The question addressed was which of 9 crystals of four elements attains an effective electron mass of 1.11 mₑ, within 0.02 mₑ. The effective electron mass was calculated successively for single candidates, using PBEsol with the unnamed plane-wave code.

Values of band gap from earlier calculations are collected below for all candidates.

| candidate | band gap (eV) |
|---|---|
| MgZnCd2S4 (P3m1) | 1.464 |
| Si3Ge2PbN8 (Pm) | 1.307 |
| ZnHgPb2S4 (Cm) | 0.592 |
| ZnH4SeN2 (P2_1) | 2.430 |
| Li4SeSO8 (P-1) | 4.391 |
| Cs2Pb2Br3Cl3 (Pmmm) | 1.507 |
| BaSrPb2O6 (Imm2) | 0.407 |
| MgCdSn2P4 (I-4) | 0.853 |
| Cs4GeSnCl12 (R-3m) | 2.315 |

In earlier results for crystals of four elements, candidates with a larger band gap mostly showed a larger effective electron mass as well. The search is directed accordingly.

The calculations began with MgCdSn2P4, whose effective electron mass came out as 0.09 mₑ. Since the last result was too low, a candidate with a larger band gap was taken. For Li4SeSO8 (4.391 eV), 1.11 mₑ was obtained. The target of 1.11 mₑ is thus met within the tolerance, and the search is concluded after two runs.